Finding the biaxial strain in the (0001) plane at which SiC (R3m) has the desired effective hole mass

At what biaxial strain in the (0001) plane does the effective hole mass of SiC (R3m) reach 1.059 mₑ, within 0.002 mₑ? This is determined by calculations with GFN1-xTB in tblite. Before these calculations, the structures were relaxed with PBEsol, which is not the method used here. The runs are restricted to the settings -1.5, -1, -0.5 and 0 %. Intermediate values cannot be computed.

The first run, at 0 %, gives 0.917 mₑ. Since the first run was made at an extreme setting and returned a value that was too low, the search can continue in one direction only. The next run used -0.5 % and gave 0.918 mₑ. The last step went the right way but not far enough, so the next run is at -1 %. It gives 1.059 mₑ. The result lies within the tolerance of the target value, so the search is complete after three runs.